Which of 13 crystals of space group P6_3/mmc has a density of 3.1 g/cm³, within 0.2 g/cm³? Candidates are calculated one after another with PBEsol in VASP.

Known values of mean atomic mass for all candidates are listed below.

| candidate | mean atomic mass (u) |
|---|---|
| Al2Ru | 51.7 |
| KF | 29.0 |
| Rb | 85.5 |
| CaSe | 59.5 |
| PbO | 111.6 |
| KBr | 59.5 |
| LiO | 11.5 |
| CdSe | 95.7 |
| KCl | 37.3 |
| KI | 83.0 |
| CsH | 67.0 |
| Y | 88.9 |
| CuSn3 | 104.9 |

The choice is guided by earlier results for crystals of space group P6_3/mmc: those with a higher mean atomic mass mostly have a higher density.

Starting with LiO gives 2.4 g/cm³. Since the result falls short of the target, KF follows, its mean atomic mass being higher at 29.0 u. The result is 2.1 g/cm³. With KF, the result moves the wrong way, which shows that mean atomic mass alone does not decide the outcome. With the result too low, KCl is chosen for its higher mean atomic mass of 37.3 u. It returns 1.6 g/cm³. The result for KCl moved away from the target, against the rule of thumb, so the mean atomic mass is not all that counts. Since the result falls short of the target, CaSe follows, its mean atomic mass being higher at 59.5 u. The result is 3.2 g/cm³. With this result, the crystal sought has been found, and the search stops after four runs.